# Adjusting biaxial strain in the (0001) plane to reach a set mean nearest-neighbour distance for ZnS (P6_3mc)

The biaxial strain in the (0001) plane is sought at which ZnS (P6_3mc) has a mean nearest-neighbour distance of 2.3116 Å (tolerance 0.0020 Å). Runs are done with Stillinger-Weber in LAMMPS. Calculations are restricted to the settings -4.5, -3, -1.5 and 0 %.

The first run, at −3 %, gives 2.3171 Å.

Status: the value is too high. It is known that stretching a crystal usually moves its atoms apart. Setting −4.5 % lies on the side this indicates, and its result is 2.3106 Å.

This is within tolerance of the target, and the search ends.

Interpolation gives approximately −4.27 % for an exact value of 2.3116 Å.